**Searching among crystals that contain aluminium for a chosen effective electron mass**

Suppose we need a crystal with an effective electron mass of 0.47 mₑ, within 0.02 mₑ, from a set of 16 crystals that contain aluminium. Calculations with PBE in VASP 6.6.1 are done for one candidate after another.

The table below lists the band gap of each candidate, taken from earlier calculations.

| candidate | band gap (eV) |
|---|---|
| AlGaInAsP2 (Pmm2) | 1.045 |
| AlIn3N4 (P-43m) | 0.409 |
| Y2Sc3Al3N8 (Cm) | 0.941 |
| Sc3AlN4 (C2/m) | 0.323 |
| Sc2AlBiO6 (R-3) | 2.862 |
| Al2GaBN4 (Fmm2) | 2.863 |
| Al5SbP4 (Imm2) | 0.576 |
| Al3InO6 (R3) | 3.505 |
| Al3BP4 (Cm) | 0.831 |
| AlGaIn3N5 (Cm) | 0.328 |
| AlN (zinc blende) | 3.306 |
| AlB2PN2 (I-4m2) | 1.068 |
| Al2GaAsN2 (P2_1) | 1.984 |
| Li2Al3CuO6 (C2/m) | 2.286 |
| AlIn2BN4 (I-42m) | 0.793 |
| Sc2AlInN4 (I-4m2) | 1.469 |

Earlier results for crystals that contain aluminium show that those with a larger band gap mostly have a larger effective electron mass. This guides the choice of the next candidate. For Sc2AlBiO6, the first candidate, the result is 1.67 mₑ. Being above the target, this points to a smaller band gap, so we try Sc3AlN4 at 0.323 eV. It yields 0.28 mₑ. A linear estimate from the last two results suggests a band gap near 0.670 eV. The closest remaining candidate is Al5SbP4, at 0.576 eV, which yields 0.34 mₑ. A straight line through the last two results puts the target at a band gap of about 1.124 eV. Of the remaining candidates, AlB2PN2 comes nearest with 1.068 eV, and it gives 0.36 mₑ. Since the result is too low, we move to Sc2AlInN4, whose band gap of 1.469 eV is larger. Its result is 0.48 mₑ. It matches the target of 0.47 mₑ, and the search stops with this crystal.